This brief seeks the thickness of a film with (11-20) faces that brings the ionisation energy of CdTe (wurtzite) to 5.383 eV within 0.010 eV, using PBE in GPAW. No settings other than 4.7, 7, 9.3 and 11.6 Å are available for calculation.

A first run at 7 Å yields 5.494 eV. Too high, but a single run cannot show which way to go. A second run at 4.7 Å gives 5.586 eV. Since the step went the wrong way, 11.6 Å is tried next. It gives 5.378 eV. That meets the target of 5.383 eV within the tolerance, and the search stops after three runs.